Calculations with VASP 6.6.1 at the r2SCAN level were used to find the pressure for which the lattice parameter c of KYS2 (R-3m) lies within 0.04 Å of 21.58 Å. I could run the calculations only at the following settings: 0, 2, 4 and 6 GPa.

At 6 GPa, the first calculation yielded 21.08 Å.

It is known that pressure usually shortens the lattice parameters. Because the current value was too low, this pointed to 4 GPa as the next setting, and the run there gave 21.33 Å.

A linear estimate from the last two results puts the target near 2.0 GPa. I used the closest available setting, 2 GPa, which gave 21.60 Å.

The result meets the target of 21.58 Å within the tolerance, which ended the search after three runs.